# Finding the biaxial strain in the (001) plane that gives TiWO5 (Pmn2_1) a chosen minimum direct gap

The aim is to find the biaxial strain in the (001) plane at which TiWO5 (Pmn2_1) has a minimum direct gap of 2.48 eV, within 0.03 eV. The runs were made with r2SCAN+D3(BJ) in the unnamed code. The calculations start from structures that had been relaxed beforehand with PBE. Runs are possible at -1.6, -0.8, 0, +0.8 and +1.6 %, and not at any setting in between.

The search starts at −1.6 %, with a result of 1.86 eV. The first run used a setting at one end of the available range, and its result was too low. Only settings on one side of it remain, so the next run uses −0.8 %, which gives 2.03 eV. A straight line through the last two runs reaches the target at about +1.32 %. The nearest available setting is +1.6 %, which gives 2.48 eV. This is within the tolerance of the target, so the search ends after three runs.